## Al2CoNi (P4/mmm): adjusting biaxial strain in the (001) plane to reach a chosen mean nearest-neighbour distance

Task for Al2CoNi (P4/mmm): tune the biaxial strain in the (001) plane until the mean nearest-neighbour distance hits 2.4658 Å, within 0.0010 Å. All runs use EAM in LAMMPS. We can run the calculations only at 0, +1, +2 and +3 %.

The run at 0 % gives 2.4579 Å.

We know that stretching a crystal usually moves its atoms apart. With the value too low, the next setting is +2 %, and it returns 2.4740 Å.

We fit a straight line to the last two runs, which hits the target near +1.0 %. The run at +1 %, closest to that, gives 2.4654 Å.

This is within the tolerance, so the search stops here.